Selection of a crystal with a chosen density from crystals of two elements

The goal is a crystal with a density of 3.20 g/cm³, within 0.20 g/cm³, from among 10 crystals of two elements. Each candidate is computed separately using PBEsol+D4 in GPAW. Known values of mean atomic mass for the candidates are listed below.

```
candidate   structure  mean atomic mass (u)
HfN         NiAs type                 96.25
TaS2         P6_3/mmc                 81.69
FeO         rock salt                 35.92
Fe3Ge           Fm-3m                 60.04
ZrO2         fluorite                 41.07
SiC          wurtzite                 20.05
NbB2           P6/mmm                 38.18
Al3Cu      Cu3Au type                 36.12
PtS2        CdI2 type                 86.40
KI          rock salt                 83.00
```

Among crystals of two elements, a higher mean atomic mass has mostly gone with a higher density in earlier results. The choice of candidates follows this.

NbB2 is calculated first and gives a density of 7.09 g/cm³. Since the value is too high, the search moves to a lower mean atomic mass. SiC, with 20.05 u, gives 3.23 g/cm³. The search is complete. This crystal is the one that was looked for.